**Finding the pressure that gives Cd3Ni4Ge3 (P2/m) a chosen change in volume per atom**

Calculations with PBEsol in VASP 6.6.1 are used to answer one question: at which pressure does Cd3Ni4Ge3 (P2/m) reach a change in volume per atom of -5.3 %, within 0.6 %? Runs can only be made at 5, 10, 15 and 20 GPa.

The search begins at 20 GPa, and this run gives -11.4 %.

The opening run, at one extreme of the settings, fell short of the target. Because of this, only settings on one side are left. We try 10 GPa next and obtain -6.7 %.

Following the straight line through the last two runs leads to about 7.0 GPa. So the next run is at 5 GPa, which yields -3.7 %.

No setting gives a result within the tolerance. The target, -5.3 %, lies between the results for the neighbours 5 GPa and 10 GPa. The closer of these is 10 GPa, at -6.7 %. If we interpolate linearly, the target would be reached at about 7.7 GPa.

The table below lists every run described above, in the order in which it was made.

```
pressure (GPa)  change in volume (%)
20                             -11.4
10                              -6.7
5                               -3.7
```